**On the biaxial strain in the (010) plane required for a specified volume per atom in Ni3PtSi3Ge (Pm)**

The aim is to determine the biaxial strain in the (010) plane at which the volume per atom of Ni3PtSi3Ge (Pm) reaches 13.430 Å³ to within 0.010 Å³. The question is addressed through calculations with PBE in VASP. Runs were possible at -1, 0, +1 and +2 % only, and the discussion below is confined to these settings.

The first calculation, at +1 %, gives 13.537 Å³.

At 0 %, the calculation gives 13.431 Å³. This setting was selected because the preceding value was too high and because stretching a crystal usually gives it more volume.

This lies within the tolerance, and the search therefore ends after two runs.